# Search among crystals of space group P4/mmm that contain palladium for a crystal with a prescribed maximum atomic spin moment

The aim was to identify, among 10 crystals of space group P4/mmm that contain palladium, a crystal whose maximum atomic spin moment is 3.4 μB to within 0.1 μB, with each candidate calculated in turn by PBEsol in GPAW. For each candidate, the table below gives the volume per atom obtained in earlier calculations.

| candidate | volume per atom (Å³) |
|---|---|
| MnFe2PdPt2 | 13.697 |
| FePd | 13.257 |
| Mn2Pd5Pt | 14.336 |
| Fe5Co3Pd2 | 12.016 |
| MnCoPd6 | 14.087 |
| Fe6PdPt | 12.503 |
| Mn2ZnPd | 13.696 |
| CoPd | 12.750 |
| Fe4Co3Pd | 11.656 |
| BaMnPd2 | 20.081 |

The choice among the candidates is guided by earlier results for crystals of space group P4/mmm that contain palladium, in which a larger volume per atom mostly came with a larger maximum atomic spin moment.

We began with FePd, whose maximum atomic spin moment comes out as 2.9 μB. As the result is too low, Mn2Pd5Pt was taken next because of its larger volume per atom, 14.336 Å³, and it gives 3.7 μB. A linear estimate from the last two results places the target near a volume per atom of 13.931 Å³. The closest remaining candidate is MnCoPd6, with 14.087 Å³. It gives 3.7 μB. With the result above the target, we turned to Mn2ZnPd, whose volume per atom of 13.696 Å³ is smaller, and found 3.4 μB. The target of 3.4 μB is met by Mn2ZnPd, with 3.4 μB, after four runs.